The biaxial strain in the (0001) plane is sought at which Ta2NbMoP4 (P3m1) has a density of 8.84 g/cm³, with a tolerance of 0.03 g/cm³. Calculations with r2SCAN in GPAW decide the question. Only the settings 0, +1.5, +3 and +4.5 % can be computed.

At +3 % the calculation yields 8.68 g/cm³. Present result: too low. Relevant relation: stretching a crystal usually lowers its density. Next setting: +1.5 %. Result at +1.5 %: 8.84 g/cm³. The result lies within the tolerance, so the search ends here.